**The mean nearest-neighbour distance of SrO (rock salt) as a function of biaxial strain in the (001) plane**

At which biaxial strain in the (001) plane does the mean nearest-neighbour distance of SrO (rock salt) come to 2.541 Å, within 0.001 Å? I answered this with PBEsol calculations in Quantum ESPRESSO. Runs can be done at 0, +0.75, +1.5 and +2.25 % and at no other setting.

I began with a run at 0 % and got 2.561 Å. My first run used a setting at one end of the available range, and its value was already too high. That left only the settings on one side, so I ran +1.5 % next, which gave 2.542 Å. Since this lies within the tolerance, no further runs were needed. The search took two runs in total.